The question here is which of 10 crystals that contain magnesium has a formation energy of −1.72 eV/atom, to within 0.05 eV/atom. I calculated the formation energy of the candidates one after another with AM05, using Quantum ESPRESSO. The volume per atom of every candidate is known from earlier calculations and is given in the following table.

```
candidate,structure,volume per atom (Å³)
MgBeCd2Te4,P3m1,31.42
LaMg2,cubic Laves,27.52
LiMgOs2O6,R32,10.09
MgHgTe2,I-42d,34.51
MgHgTeSe,R3m,30.93
Mg2Hg2SeS3,P3m1,25.11
MgHf3N4,Pm-3m,11.11
MgZn2O3,I-4m2,11.89
MgZnS2,P3m1,20.97
MgHgS2,P3m1,24.23
```

I chose candidates using a trend seen in earlier results for crystals that contain magnesium: those with a larger volume per atom mostly also have a higher formation energy.

The search opened with MgHgTe2, which yielded −0.47 eV/atom. This is too high, so I turned to a crystal with a smaller volume per atom: MgZn2O3, whose volume per atom is 11.89 Å³. It gave −1.76 eV/atom. The crystal thus meets the criterion, and the search was complete after two runs.